The aim is to find, among 12 crystals that contain carbon, a crystal whose formation energy is 0.2462 eV/atom, to within 0.0500 eV/atom. Candidates are calculated one after the other using PBE in GPAW. Here are the candidates together with their volume per atom, as found in earlier calculations.

```
candidate          volume per atom (Å³)
Sn3C (P3m1)                       24.32
TaSi3C4 (P-43m)                   11.59
Cd3CS (Pmmm)                      20.70
Nb2Si2Ge3C (Fmm2)                 17.75
BaBC7 (Amm2)                      13.25
TaNbCN (P4/mmm)                   10.98
ZrW2C3 (P-3m1)                    11.16
CdNi3C (Pm-3m)                    11.51
Si2Ge3C5 (Cm)                     11.79
HfNbSiC (P4/mmm)                  15.10
Ti2Ta3C5 (C2/m)                   10.85
LaC2 (I4/mmm)                     17.07
```

For crystals that contain carbon, earlier results point to a simple pattern: the volume per atom and the formation energy tend to rise together. A larger volume per atom mostly means a higher formation energy, and the choice follows from that.

The first crystal calculated is LaC2. Its formation energy is -0.2465 eV/atom. That is below the target. Next comes Cd3CS, with a larger volume per atom of 20.70 Å³, and it gives 0.4476 eV/atom. To bring the value down, a crystal with a smaller volume per atom is needed. Nb2Si2Ge3C, with a volume per atom of 17.75 Å³, gives 0.2702 eV/atom. That matches 0.2462 eV/atom within the tolerance, so this crystal is the one sought, found after three runs.